The search is among 12 crystals that contain nitrogen. The target is a band gap of 6.043 eV, within 0.100 eV. Calculations are made singly, with r2SCAN0 in VASP. For the structures, an earlier relaxation with PBE was used. For each candidate, the mean atomic mass is known in advance. The values are as follows.

| candidate | mean atomic mass (u) |
|---|---|
| Sc2GaInN4 (Cmmm) | 41 |
| YSc2InN4 (P4/mmm) | 44 |
| ScN (P6_3/mmc) | 29 |
| Sc4AlInN6 (Cmmm) | 34 |
| ScAlN2 (P-6m2) | 25 |
| ScAlN2 (R-3m) | 25 |
| ZrSi2N4 (I-42d) | 29 |
| GaInN2 (P3m1) | 53 |
| Sc2GaN3 (P3m1) | 34 |
| Al2GaP2N (P3m1) | 33 |
| Sc3AlGa2N6 (C2/m) | 32 |
| Al3BN4 (Cmc2_1) | 18 |

Earlier results are available for crystals that contain nitrogen. They show that those with a higher mean atomic mass mostly have a smaller band gap, and the candidates are chosen accordingly. The first candidate is GaInN2. Its band gap comes out as 2.167 eV. Too low a value is found. Next comes ScAlN2 (R-3m), whose mean atomic mass is lower, at 25 u. The result is 3.021 eV. The result is too low. A lower mean atomic mass is therefore sought. Al3BN4 is chosen (18 u), and it gives 6.109 eV. A value of 6.109 eV is found for Al3BN4. This meets 6.043 eV. All together, three runs were needed.